You vary the share of As replaced by N for GaAs (zinc blende) until its density comes to 5.540 g/cm³ within 0.040 g/cm³. The calculations run in VASP 6.6.1 with PBEsol. You can run the calculation only at 0, 25, 50, 75 and 100 %.

You start at 0 % and obtain 5.287 g/cm³. The first value is too low, and the setting behind it already lies at the edge of the range. The remaining candidates all lie on one side, and 50 % comes next. It yields 5.779 g/cm³. A straight line through the last two runs reaches the target at about 26 %. The nearest available setting is 25 %, which gives 5.548 g/cm³. That meets the target within the tolerance. The search ends here, after three runs.